**Selecting crystals that contain hafnium by formation energy**

For 11 crystals that contain hafnium, the question is which one has a formation energy of -1.533 eV/atom within 0.090 eV/atom. Runs use PBE with VASP 6.6.1, one crystal at a time.

The following values of volume per atom come from earlier calculations on the candidates.

| candidate | volume per atom (Å³) |
|---|---|
| HfNb7C2N6 (Pmm2) | 11.04 |
| ZrHf3PC3 (Pmmm) | 14.03 |
| Zr2HfSiO8 (I-4) | 10.88 |
| ZrHf2CN2 (P-3m1) | 12.13 |
| HfNbN2 (P-6) | 12.14 |
| Hf5SnC6 (P-62m) | 15.00 |
| Hf3Ti (Imm2) | 21.24 |
| HfGeO4 (P-42_1m) | 11.22 |
| HfMoN2 (P-3m1) | 11.00 |
| Hf3Pd2Si3 (Cmcm) | 16.63 |
| Hf4Mn3Cr5 (P6_3/mmc) | 14.56 |

Earlier results for crystals that contain hafnium show that those with a larger volume per atom mostly have a higher formation energy. This trend guides the choice of candidates, and it applies only to crystals that contain hafnium. First candidate: HfGeO4, giving -2.503 eV/atom. Below target, so a larger volume per atom is needed. Hf4Mn3Cr5, at 14.56 Å³, gives -0.154 eV/atom. The last two results, joined by a straight line, point to a volume per atom of about 12.60 Å³. Of the remaining crystals, HfNbN2 (12.14 Å³) is nearest, with -1.357 eV/atom. Linear estimate: a volume per atom of about 11.79 Å³. The nearest remaining candidate, ZrHf2CN2 (12.13 Å³), gives -1.548 eV/atom. This matches the target of -1.533 eV/atom within the tolerance, so the crystal is the one looked for.